**Worked example: choosing among crystals of space group Cm by formation energy**

We want to find, among 10 crystals of space group Cm, a crystal with a formation energy of −1.216 eV/atom, allowing 0.100 eV/atom either way. The formation energy is calculated one candidate after another with r2SCAN in VASP. We start from what earlier calculations have already established, namely the volume per atom of each candidate, given in the table that follows.

| candidate | volume per atom (Å³) |
|---|---|
| Zn3Cd5Se4S4 | 24.78 |
| Zr2HfSiO8 | 12.79 |
| Ti5Se3S | 17.77 |
| Ge3Sn2Se4S | 24.95 |
| Sn4Se5S3 | 25.90 |
| Cd6HgTe6Se | 34.32 |
| Y2Sc2ZrHfO10 | 14.51 |
| Ga5InSb5As | 28.77 |
| AlIn3BP5 | 21.32 |
| CrW3O12 | 13.72 |

Earlier results give a useful hint here. For crystals of space group Cm, a larger volume per atom mostly goes together with a higher formation energy, so we can use the volume per atom of each candidate to guide the choice. For Ge3Sn2Se4S, our first candidate, the result is −0.243 eV/atom. The value lies above the target, so the next candidate should have a smaller volume per atom. We take AlIn3BP5, with 21.32 Å³, and obtain −0.295 eV/atom. Since the result is too high, we choose Ti5Se3S, whose volume per atom of 17.77 Å³ is smaller. The calculation gives −1.240 eV/atom. The result meets the condition, so this is the crystal sought, found after three runs.